Which of 11 crystals of space group I4/mcm has a band gap of 4.219 eV, within 0.200 eV? To find out, we calculate the band gap for one candidate after another with PBEsol in Quantum ESPRESSO. The table below collects the mean nearest-neighbour distance for every candidate, taken from earlier calculations.

| candidate | mean nearest-neighbour distance (Å) |
|---|---|
| LaAlO3 | 2.0235 |
| K3SeO4F | 2.1202 |
| Mo5SiB2 | 2.2907 |
| Zr2Fe | 2.6725 |
| PdGe2 | 2.6034 |
| AlTlF4 | 1.9879 |
| Ni2B | 2.1086 |
| Ta2B | 2.4480 |
| LaScO3 | 2.1368 |
| KAlTe2 | 2.8478 |
| NaGaSe2 | 2.6189 |

Among crystals of space group I4/mcm, a larger mean nearest-neighbour distance has mostly gone together with a smaller band gap in earlier results. We use this to choose the next candidate.

For NaGaSe2, the first candidate, the calculation yields 1.552 eV.

Because the result is too low, we choose LaScO3 next, whose mean nearest-neighbour distance of 2.1368 Å is smaller. Its value is 3.234 eV.

Below target. The next choice is AlTlF4, with a smaller mean nearest-neighbour distance of 1.9879 Å. Its result is 4.123 eV.

This crystal therefore fulfils the search, which ends after three runs.